### A search among crystals that contain barium for a wanted formation energy

Calculations with PBEsol in VASP 6.6.1 are used to search 15 crystals that contain barium. The target is a formation energy of -3.2105 eV/atom, with a tolerance of 0.1000 eV/atom. One candidate is calculated at a time. Each candidate is listed with its mean atomic mass, which is known beforehand.

```
candidate               mean atomic mass (u)
Ba4TeS3 (Pm-3m)                           97
Ba3Zr3In2C2 (P-4m2)                       94
Ba2CdTe3 (Pnma)                          128
Ba3Bi2O6 (I4/mmm)                         84
Ba2TeS (R-3m)                            109
Ba2Sn3 (Immm)                            126
BaSrPb2O6 (Fm-3m)                         74
Ba3MgO4 (Pm-3m)                           63
Ba4Zr2HfSnO12 (P4/mmm)                    61
BaPbC2S2N2Cl2 (Pm)                        53
BaHfC2 (R3m)                              85
BaSr2PbO (P4/mmm)                        107
Ba2HfRuO6 (Fm-3m)                         65
BaSrHfVO6 (F-43m)                         55
BaSr3Sn4O12 (Im-3m)                       53
```

For crystals that contain barium, earlier results indicate that the mean atomic mass and the formation energy tend to rise together. This informs which candidate to try. We begin with Ba3Bi2O6. The result is -2.0696 eV/atom. The value is too high. A lower mean atomic mass is called for, so BaSrHfVO6 comes next (55 u). The result is -3.1508 eV/atom. This crystal meets the requirement, and the search ends.